Task: among 12 crystals that contain gold, identify one whose density is 7.90 g/cm³ to within 0.30 g/cm³. The density is obtained with r2SCAN calculations in the unnamed code, one crystal at a time.

Known values of mean atomic mass for the candidates:

| candidate | structure | mean atomic mass (u) |
|---|---|---|
| Ni2AuSn | P4/mmm | 108 |
| NaAu | Fd-3m | 110 |
| Cu2AuPd6Sn3 | Pmmm | 110 |
| InAu2Sb | P2_1/m | 158 |
| InAu2Sn | P3m1 | 157 |
| Ag2Au3Sn | C2/m | 154 |
| RbIn2Au4 | I4/mcm | 158 |
| Na4Ag3AuTe2Se2 | Fmm2 | 85 |
| Li2Mg4CoAu | R-3m | 46 |
| NaAuTe | P4/nmm | 116 |
| CaCuAuSn2 | P1 | 108 |
| InCuAuSn | P3m1 | 124 |

In earlier results for crystals that contain gold, the mean atomic mass and density mostly rise together, a higher mean atomic mass going with a higher density. This shapes the choice.

1. Candidate 1 is RbIn2Au4, with a density of 10.97 g/cm³.
2. Since the value exceeds the target, we choose a lower mean atomic mass: NaAuTe (116 u), which gives 7.66 g/cm³.

This is the crystal we were looking for, so the search ends here.